Which of 14 crystals of three elements had a Young's modulus of 699 GPa, to within 10 GPa, was determined by calculating one candidate at a time with PET-OMAD-S in UPET 0.3.1. Values of the volume per atom, taken from earlier calculations, were available for all candidates and are listed below.

```json
[
  {"candidate": "NaGaSi (P4/nmm)", "volume per atom (Å³)": 20.716},
  {"candidate": "RuWMo2 (Heusler)", "volume per atom (Å³)": 15.045},
  {"candidate": "Sc2GeS4 (Cccm)", "volume per atom (Å³)": 19.954},
  {"candidate": "GaAlN2 (I-42d)", "volume per atom (Å³)": 10.926},
  {"candidate": "CuRuMo2 (P4mm)", "volume per atom (Å³)": 13.940},
  {"candidate": "Ta3Nb3Ge2 (R32)", "volume per atom (Å³)": 16.691},
  {"candidate": "TiWSi4 (Cmme)", "volume per atom (Å³)": 13.605},
  {"candidate": "Ba3Ge7Pb2 (C2/m)", "volume per atom (Å³)": 26.445},
  {"candidate": "HfNb7N8 (Pmmm)", "volume per atom (Å³)": 10.602},
  {"candidate": "Si5SnC2 (Cm)", "volume per atom (Å³)": 16.156},
  {"candidate": "PdWGe (P-62m)", "volume per atom (Å³)": 14.859},
  {"candidate": "Sr3PbS4 (Pm-3m)", "volume per atom (Å³)": 26.407},
  {"candidate": "Ta2SiGe (Pmmm)", "volume per atom (Å³)": 15.948},
  {"candidate": "B7PN6 (I-4m2)", "volume per atom (Å³)": 6.521}
]
```

Earlier results for crystals of three elements had shown that those with a larger volume per atom mostly had a lower Young's modulus. This guided the choice of candidates. Si5SnC2 was calculated first and gave 154 GPa. The result fell short of the target, and B7PN6, whose volume per atom was 6.521 Å³, was chosen for its smaller volume per atom. It gave 700 GPa. The result matched the target of 699 GPa within the tolerance, so this crystal was the one sought.